### Tuning the band gap of InSe (P6_3/mmc) through the strain along [11-20] under uniaxial stress

The question here is which strain along [11-20] under uniaxial stress brings the band gap of InSe (P6_3/mmc) to 1.344 eV within 0.007 eV, and we address it with HSE06+D3 in VASP 6.6.1. Only the settings -1, -0.5, 0, +0.5 and +1 % were available for the calculations, and any answer must be drawn from them.

We begin at 0 %, which yields 1.292 eV. This is too low, and a single run does not show which way to go, so a second run is made at +1 %. It gives 1.195 eV. A linear estimate from the last two runs points to about -0.54 %, so we run at -0.5 %, the closest available setting, and obtain 1.308 eV. The straight line through the two latest points crosses the target at about -0.98 %, and the nearest available setting, -1 %, yields 1.344 eV. The value is therefore acceptable, and the search concludes after four runs in total.

The table below lists every run described above, in the order in which it was made.

| strain (%) | band gap (eV) |
|---|---|
| 0 | 1.292 |
| 1 | 1.195 |
| -0.5 | 1.308 |
| -1 | 1.344 |